Runs with PBE in Quantum ESPRESSO 7.5 are used to find the biaxial strain in the (0001) plane at which Si8GeSn (R3m) has a density of 3.05 g/cm³, to within 0.01 g/cm³. Calculations are available only at the following settings: -0.75, 0, +0.75 and +1.5 %.

At 0 %, the first run yields 3.13 g/cm³. It is known that stretching a crystal usually lowers its density. With the current value too high, the next run therefore uses +1.5 % and returns 3.05 g/cm³. That is within the tolerance: +1.5 % gives 3.05 g/cm³, and two runs were needed in all.